# Finding the pressure at which SnPb4S5 (I4/mmm) reaches a target lattice parameter a

Target: a lattice parameter a of 4.060 Å for SnPb4S5 (I4/mmm), with a tolerance of 0.008 Å. We vary the pressure and calculate each case with PBE in the unnamed code. The settings we can actually compute are 0, 2, 4 and 8 GPa, and no others.

Starting from 0 GPa, we obtain 4.229 Å. We are too high at the moment. We know that pressure usually shortens the lattice parameters. That points to 2 GPa, which gives 4.179 Å.

A straight line through the last two runs reaches the target at about 6.8 GPa. The nearest available setting is 8 GPa, and it gives 4.061 Å. This is close enough to 4.060 Å, within the tolerance. The search ends after three runs.